At what pressure does Nb4P3C (Pmmm) reach a volume per atom of 13.76 Å³, within 0.06 Å³? I worked it out with PBEsol calculations in VASP 6.6.1. Keep in mind that I can only compute at 0, 5, 10, 15 and 20 GPa.

My first run was at 0 GPa, which gives 14.76 Å³. So far the value is too high. We know that pressure lowers the volume per atom, so the next setting I tried was 10 GPa. It gave 14.08 Å³. A linear estimate from the last two runs gives roughly 14.7 GPa, so the next run was at 15 GPa, the closest I can do, with 13.79 Å³. That meets the target within the tolerance, after three runs.